In this exercise we ask at which pressure the lattice parameter a of Zn3GaNi3Sb (Amm2) reaches 4.154 Å, within 0.002 Å. We answer the question with LDA calculations in CP2K. You are limited to the settings 0, 4, 8 and 12 GPa, and no runs can be made at values in between.

We begin with a run at 4 GPa, which gives 4.169 Å.

Our current result is too high, and we know that pressure usually shortens the lattice parameters. This tells us which side of the range to search, and the next run, with 12 GPa, gives 4.136 Å.

Fitting a straight line through the last two runs, we expect the target at about 7.6 GPa, so the next run is at 8 GPa, the nearest possible setting. It gives 4.153 Å.

Since the value now falls within the tolerance, no further runs are needed, and the search finishes after three runs.

The table below lists every run described above, in the order in which it was carried out.

```
pressure (GPa)	a (Å)
4	4.169
12	4.136
8	4.153
```